Here the question is which of 12 chlorine-doped crystals has a substitution energy of 2.54 eV, within 0.20 eV. To answer it, I calculate the substitution energy with SevenNet-l3i5 in SevenNet 0.13.0, one crystal at a time.

The following table lists the distance to the site's neighbours for every candidate, as known from earlier calculations.

| candidate | crystal structure | defect | mean distance to neighbours (Å) |
|---|---|---|---|
| Ba2SrSn3O9 | P-3m1 | Cl-doped, cell of 30 atoms | 2.54 |
| Al6C3N2 | R-3m | Cl-doped, cell of 33 atoms | 2.45 |
| TiN | I4/mmm | Cl-doped, −1% biaxial strain in the (001) plane, cell of 32 atoms | 2.28 |
| Mg3AlGaO6 | R3m | Cl-doped, cell of 44 atoms | 2.12 |
| CaF2 | fluorite | Cl-doped, cell of 48 atoms | 2.64 |
| GdTaO4 | C2/c | Cl-doped, cell of 24 atoms | 2.50 |
| MgZnSe2 | P3m1 | Cl-doped, cell of 36 atoms | 2.75 |
| Mg3Pb4Se4S3 | R3m | Cl-doped, cell of 42 atoms | 3.03 |
| GeO2 | P4_2/mnm | Cl-doped, cell of 24 atoms | 2.26 |
| Ge2N2O | Cmc2_1 | Cl-doped, cell of 30 atoms | 2.35 |
| Sc2H3F3 | R32 | Cl-doped, cell of 32 atoms | 2.48 |
| Cd2SeS | P3m1 | Cl-doped, cell of 36 atoms | 2.84 |

Earlier results for chlorine-doped crystals show that those with a larger distance to the site's neighbours mostly have a lower substitution energy. I use this to guide my choice.

The first candidate is Cl-doped Ba2SrSn3O9. Its substitution energy comes out as 2.31 eV.

That is too low, so I turn to a crystal with a smaller distance to the site's neighbours: Cl-doped Sc2H3F3, whose distance to the site's neighbours is 2.48 Å. It gives 2.61 eV.

That matches the target of 2.54 eV, and I stop after two runs.